For Ta2AsP (Imm2), the goal is a volume per atom of 16.767 Å³ within 0.010 Å³, and the strain along [010] under uniaxial stress that gives it is sought through r2SCAN calculations in the unnamed code. Runs are possible at 0, +1.5, +3 and +4.5 % only, so the answer has to be one of these settings.

The search begins at 0 %, with a result of 16.532 Å³. The value so far is too low. Since stretching a crystal usually gives it more volume, the next setting is +3 %, which gives 16.686 Å³. According to a straight line through the two latest runs, the target should be met near +4.6 %. The nearest setting, +4.5 %, gives 16.769 Å³. This is within the tolerance, and the search ends after three runs.